# GeSnSe2 (Pmc2_1): finding the biaxial strain in the (001) plane that gives the wanted band gap

We want the band gap of GeSnSe2 (Pmc2_1) to be 0.57 eV, give or take 0.01 eV. The setting we change is the biaxial strain in the (001) plane. Each run is an LDA calculation in GPAW. Before these calculations, the structures had been relaxed with rev-vdW-DF2. Pick from -1.5, -0.75, 0, +0.75 and +1.5 %. Those are the only settings we can run.

Our first setting is 0 %. It gives 0.53 eV.
We are below the target, but one run gives no direction. The second run, at +0.75 %, gives 0.57 eV.
That falls within the tolerance. We are done after two runs.